Candidates from 13 crystals of space group Cm are calculated one by one with rev-vdW-DF2 in VASP 6.6.1 until one has a density of 5.56 g/cm³ within 0.10 g/cm³.

Known values of mean atomic mass for the candidates are given below.

| candidate | mean atomic mass (u) |
|---|---|
| ZrHf2Te4SeS | 118.85 |
| Ga3In3Te2Se4 | 93.73 |
| ReMo2Se3S3 | 79.02 |
| Cd2Si2P3I3 | 75.46 |
| GaBiTeSe2 | 112.85 |
| GeSnSb4Te4S4 | 94.07 |
| Bi5SbTe9 | 154.34 |
| AsP5 | 38.30 |
| Ge8Te3SeS4 | 73.19 |
| BaSn3O4 | 69.68 |
| Mo4Te5Se3 | 104.89 |
| PbSnS2 | 97.51 |
| GePbO2 | 77.96 |

Among crystals of space group Cm, a higher mean atomic mass has mostly gone with a higher density in earlier results. The choice is guided by this.

The search begins with ZrHf2Te4SeS, with a density of 6.98 g/cm³.

Since the result is too high, we turn to a lower mean atomic mass and take Ga3In3Te2Se4 (93.73 u). It gives 5.25 g/cm³.

From the last two results, a straight line suggests a mean atomic mass of about 98.23 u. PbSnS2, with 97.51 u, is nearest among the rest and gives 6.34 g/cm³.

The value exceeds the target, so GeSnSb4Te4S4, with a lower mean atomic mass of 94.07 u, comes next and gives 5.51 g/cm³.

The search therefore ends here, with this crystal as the one sought.